I look for the biaxial strain in the (0001) plane that gives MgCd2S3 (P3m1) a mean nearest-neighbour distance of 2.494 Å, within 0.001 Å. Method: PBEsol, run in ABINIT 10.8.3. Runs are possible at 0, +1.2, +2.4 and +3.6 % only.

I start at 0 %. It gives 2.484 Å. I need to correct a value that is too low. Given that stretching a crystal usually moves its atoms apart, the setting to try is +2.4 %. It yields 2.501 Å. A straight line through the last two runs reaches the target at about +1.4 %. The nearest setting available is +1.2 %, which gives 2.494 Å. This is close enough to 2.494 Å. The search ends after three runs.